We search 8 films that contain arsenic for a crystal whose ionisation energy is 5.9 eV to within 0.1 eV. Each candidate is calculated separately with r2SCAN, using the unnamed code. For each candidate, the band gap is available from earlier calculations:

| candidate | crystal structure | film | band gap (eV) |
|---|---|---|---|
| AlAs(10-10) | wurtzite | 6.9 Å | 1.9 |
| Ga2InAs3(100) | I-4m2 | 10.4 Å | 1.1 |
| AlIn4Sb3As2(11-20) | R3m | 4.5 Å | 1.6 |
| CuAsS(100) | Pnma | 11.3 Å | 0.3 |
| Al2Ga2AsP3(010) | Cm | 3.9 Å | 2.3 |
| AlGaAsP(010) | Cm | 17.7 Å | 1.3 |
| CdGeAsP(11-20) | R3m | 4.1 Å | 1.3 |
| Ga2In3As3P2(11-20) | R3m | 4.1 Å | 2.0 |

For films that contain arsenic, earlier results suggest that the ionisation energy is mostly higher where the band gap is larger. We use this as a guide.

CdGeAsP(11-20) is the first candidate. Its result is 5.6 eV. The value is too low. AlAs(10-10), whose band gap is larger at 1.9 eV, comes next and gives 5.7 eV. The result lies below the target, so we pick Al2Ga2AsP3(010), whose band gap of 2.3 eV is larger. Its result is 6.0 eV. This meets the target: Al2Ga2AsP3(010) has 6.0 eV, found in three runs.